We look for the pressure that gives CdPbS2 (P3m1) a mean nearest-neighbour distance of 2.6214 Å, within 0.0030 Å, using PBE calculations in VASP. You may choose from 0, 1, 2, 3 and 4 GPa, and no other settings are possible.

A first calculation at 4 GPa yields 2.5743 Å. So far the result is too low, and it is known that pressure usually brings the atoms closer together. The search therefore continues with 3 GPa and obtains 2.5890 Å. From a linear estimate based on the last two runs, the target lies near 0.8 GPa. The closest setting we can use is 1 GPa, giving 2.6229 Å. With this, the result is within the tolerance and we stop after three runs.